## Finding the biaxial strain in the (0001) plane that gives ZnS (P6_3mc) a chosen volume per atom

At which biaxial strain in the (0001) plane does the volume per atom of ZnS (P6_3mc) come to 21.077 Å³, within 0.070 Å³? We determine this with MACE-MPA-0 in MACE. The available settings are 0, +1.5, +3 and +4.5 %, and no others.

At 0 %, the first run yields 20.216 Å³. The value so far is too low. Since stretching a crystal usually gives it more volume, the next run moves to +1.5 %, which gives 20.648 Å³. From a linear estimate through the last two runs, the target lies at about +3.0 %. The closest setting we can use is +3 %, which gives 21.091 Å³. With this value inside the tolerance, no further run is needed.